Suppose we want the density of Ga4AsP3 (Cm) to be 3.588 g/cm³, within 0.090 g/cm³. At which share of Ga replaced by Al does this happen? We find out through calculations with r2SCAN, run in the unnamed code. Only 0, 25, 50, 75 and 100 % are available as settings for the runs, and any answer must be chosen from among them.

At 0 %, the starting point of the search, the result is 4.449 g/cm³. Since the first run sat at the edge of the available settings and its value was too high, all remaining candidates lie on one side. Of these, 25 % comes next, and it gives 4.009 g/cm³. A linear estimate from the last two runs points to roughly 49 %. The nearest setting we can use is 50 %, which gives 3.574 g/cm³. That result is close enough to the target, 3.588 g/cm³, and the search ends after three runs.